Matching a wanted ionisation energy within films with (100) faces

Among 9 films with (100) faces, one with an ionisation energy of 5.799 eV, within 0.100 eV, is sought. Candidates are calculated one at a time with PBEsol+D3(BJ) in SIESTA.

For each candidate, the band gap from earlier calculations is as follows.

```
candidate        crystal structure                   film  band gap (eV)
Zn3SeS2(100)                  Imm2                  9.6 Å            2.5
ZnCdO2(100)                 Pmn2_1                  8.5 Å            0.8
AlIn2Sb3(100)                I-4m2                  9.2 Å            0.7
La3Ga3S2O7(100)                  –  8 Å, S at the surface            1.6
ZnHgF4(100)                   Cmmm                 10.5 Å            1.7
Cd2TeSe(100)                Pmn2_1                  6.7 Å            1.9
Si3GeO8(100)                  Cmmm                  9.1 Å            2.7
In2PBr(100)                 Pmn2_1                  6.2 Å            0.3
LaGaO3(100)                      –  8 Å, O at the surface            2.5
```

Earlier results for films with (100) faces show that a larger band gap mostly goes with a higher ionisation energy. This guides the choice among the candidates.

Si3GeO8(100) comes first and gives 7.718 eV.

Since the value is too high, the search moves to a smaller band gap: ZnCdO2(100) (0.8 eV), giving 5.622 eV.

This is too low, so a crystal with a larger band gap comes next: La3Ga3S2O7(100), with 1.6 eV. It gives 6.354 eV.

Band gap of the wanted crystal, as inferred from the results and the search rule: between 0.8 eV and 1.6 eV. No untried candidate lies in this range, so the search stops here. The closest value, 5.622 eV, belongs to ZnCdO2(100).